The exercise asked which of 12 crystals of space group R3m had a minimum direct gap of 2.070 eV, within 0.080 eV. The minimum direct gap was calculated with r2SCAN in the unnamed plane-wave code, one candidate at a time. From earlier calculations, the formation energy was available for all candidates, as shown here.

| candidate | formation energy (eV/atom) |
|---|---|
| GaIn6P7 | -0.379 |
| Si4PbC5 | 0.174 |
| Al2GaIn2As5 | -0.474 |
| YSc2In2N5 | -1.204 |
| ZnAlPS | -0.882 |
| ZrTiSn2O6 | -2.543 |
| Al4In3As4P3 | -0.516 |
| GaInGeO4 | -1.535 |
| Al3Ga2Sb2As3 | -0.397 |
| Zn3GaInO6 | -1.789 |
| AlGa4As2P3 | -0.531 |
| ZnBiAsSe | -0.326 |

The choice was guided by earlier results for crystals of space group R3m: among them, a higher formation energy mostly came with a smaller minimum direct gap.

1. A first run was made for Si4PbC5, giving 1.231 eV.
2. Since the value was below the target, the search moved to a lower formation energy with AlGa4As2P3, at -0.531 eV/atom, which gave 1.607 eV.
3. Treating the last two results as lying on a straight line suggested a formation energy of about -1.399 eV/atom, so GaInGeO4, with -1.535 eV/atom, was calculated next, yielding 2.103 eV.

With the value inside the tolerance around the target of 2.070 eV, this crystal was the answer, found after three runs.